For 13 crystals of three elements, the question is which one reaches a mean nearest-neighbour distance of 2.507 Å within 0.040 Å. One candidate after another is calculated with MACE-MPA-0, using MACE.

Listed below is the mean atomic mass of each candidate, known before the search.

```
candidate,structure,mean atomic mass (u)
HfNb3Si4,Pmmn,71.2
TaNbO5,Immm,50.6
SnPb4Te5,C2/m,158.6
LaY3N4,Pm-3m,57.7
W3Si4Ge2,C2/m,89.9
BaTiTe3,P6_3/mmc,113.6
Mg2AgAu,P4/mmm,88.4
Hf3Sb2S3,P-62m,109.4
AlGa7N8,P-4m2,39.2
Cu2Ag3Au3,P-4m2,130.2
PtIrMo6,Pm-3,120.4
TaNb3P4,Pmm2,72.9
Ba4SO3,Pm-3m,78.7
```

Guided by earlier results for crystals of three elements, in which a higher mean atomic mass mostly came with a larger mean nearest-neighbour distance, the search picks its candidates accordingly. The search starts with Mg2AgAu, whose mean nearest-neighbour distance is found to be 2.869 Å. The value is above the target. Moving to a lower mean atomic mass, the search turns to LaY3N4 (57.7 u), which gives 2.514 Å. Since its value falls within the tolerance, this crystal is the one sought.